## A target formation energy among crystals that contain vanadium

This section searches 9 crystals that contain vanadium for a formation energy of −3.211 eV/atom, with a tolerance of 0.100 eV/atom. Each candidate is calculated in turn with r2SCAN using the unnamed plane-wave code. Earlier calculations provide the mean nearest-neighbour distance for all candidates. These values are collected below.

| candidate | mean nearest-neighbour distance (Å) |
|---|---|
| V2CrWN2 (P4mm) | 2.018 |
| ZrVW2N2 (Amm2) | 2.020 |
| VWC2 (R3m) | 1.970 |
| TiVSi4 (Amm2) | 2.468 |
| YScV2O8 (I-4) | 1.816 |
| V3Sn (Pm-3n) | 2.540 |
| VMoSiC (P3m1) | 2.235 |
| Ca3NbVO8 (Cm) | 1.890 |
| Ta3V2N5 (P-6m2) | 2.155 |

Among crystals that contain vanadium, a larger mean nearest-neighbour distance mostly goes with a higher formation energy, according to earlier results. The search makes use of this.

The search starts with ZrVW2N2, whose formation energy comes out as −0.578 eV/atom.

This result is too high, so the next candidate has a smaller mean nearest-neighbour distance: YScV2O8, with 1.816 Å. It gives −3.186 eV/atom.

With this result the search for a crystal matching −3.211 eV/atom is complete.